The task is to find, among 9 crystals that contain tellurium, a crystal with an effective electron mass of 0.06 mₑ give or take 0.01 mₑ. We work through the candidates one by one, using PBE in GPAW 26.7.0. The structures used here come from an earlier relaxation with r2SCAN.

The table below gives the minimum direct gap for each candidate, taken from earlier calculations.

\begin{tabular}{lrr}
\hline
candidate & structure & minimum direct gap (eV) \\
\hline
NaBiTe2 & Fdd2 & 0.977 \\
ZnPb2Te2Se & P3m1 & 0.898 \\
Cd4HgTe5 & I-4 & 0.395 \\
NaBiTe2 & I4\_1/amd & 0.464 \\
Be4HgTe5 & I-4 & 2.271 \\
Zn2CdSnTe2Se2 & Cmm2 & 1.168 \\
Zn4HgTe5 & I-4 & 0.821 \\
Mg3TeSe2 & P6\_3mc & 1.635 \\
Pb2TeS & Pmm2 & 0.545 \\
\hline
\end{tabular}

We can use what earlier results tell us about crystals that contain tellurium. In these, the ones with a larger minimum direct gap mostly also have a larger effective electron mass, and this steers the search. First up is ZnPb2Te2Se. Its effective electron mass is 0.19 mₑ. The result is above the target. We therefore move to a smaller minimum direct gap and try Zn4HgTe5 (0.821 eV), which gives 0.06 mₑ. This is the crystal that meets the target, found after two runs.